I used PBE+D3(BJ) in the unnamed code to find which of 14 crystals that contain platinum reaches a mean nearest-neighbour distance of 2.40 Å. The tolerance was 0.02 Å, and each run covered one candidate.

The candidates and their known mean atomic mass:

```
candidate,structure,mean atomic mass (u)
Pt3Se4S2,C2/m,107.2
PtTeS,P2_1/m,118.2
HfPt3Se7S,Pm,112.4
TiPt3Se7S,P3m1,101.5
PtSnTe4,P3m1,137.4
PtTeS,P-3m1,118.2
PtSO,P4/nmm,81.0
LiPtSb3,I4mm,113.5
Pt2Se3S,P-3m1,109.9
VPtS4,P2/m,62.4
HfPtS4,C2/m,83.6
TaPtS4,P2/m,84.0
VPtSe4,P2/m,93.7
PtSe2,P6_3/mmc,117.7
```

For crystals that contain platinum, earlier results link the two properties. Those with a higher mean atomic mass mostly have a larger mean nearest-neighbour distance. I picked candidates on that basis.

1. I started with PtSO, which gives 2.28 Å.
2. This falls short. TiPt3Se7S has a higher mean atomic mass, 101.5 u, so I tried it next. It gives 2.51 Å.
3. A straight line through the last two points suggests a mean atomic mass of about 91.7 u. So I took VPtSe4, at 93.7 u, the closest remaining match. That gives 2.50 Å.
4. That is too high. So the next candidate has a lower mean atomic mass: HfPtS4, at 83.6 u. It gives 2.44 Å.

The short answer is that the search found nothing. In total it took four runs. Based on what we computed and on the search rule, the mean atomic mass we need lies between 81.0 u and 83.6 u. I went through the candidates we had not tried yet. None of them has a mean atomic mass in that range. The best we got was 2.44 Å, for HfPtS4.